Which of 9 crystals that contain sulfur has a minimum direct gap of 1.90 eV, within 0.06 eV? The search answers this by calculating one candidate at a time with HSE06@PBE in GPAW. These calculations start from structures relaxed with PBEsol.

For every candidate, the mean atomic mass is already known. It is given in the table below.

```
candidate,mean atomic mass (u)
In2HgS4 (I-4),79.78
WSO6 (P4mm),38.99
Zr2ZnPbS6 (Pmm2),64.74
HgPb5S6 (P-6m2),119.08
LaYAl2S6 (R32),47.41
RbBiS2 (R-3m),89.64
BaS2 (C2/c),67.15
Mg5Cd3S8 (P222),44.70
Cd3Se2S (Imm2),87.87
```

Within crystals that contain sulfur, the minimum direct gap is mostly smaller where the mean atomic mass is higher. This rule from earlier results directs the search. The search starts with WSO6. The result is 3.24 eV. The target is lower than this. A higher mean atomic mass is needed. Cd3Se2S, with 87.87 u, yields 1.53 eV. A straight line through the last two results puts the target at a mean atomic mass of about 77.29 u. Among the remaining candidates, In2HgS4 comes nearest, at 79.78 u. It gives 2.00 eV. This search found no crystal that meets the target of 1.90 eV. After three runs, the expected mean atomic mass lies between 79.78 u and 87.87 u. None of the candidates not yet tried has a value there. The closest result came from In2HgS4, at 2.00 eV.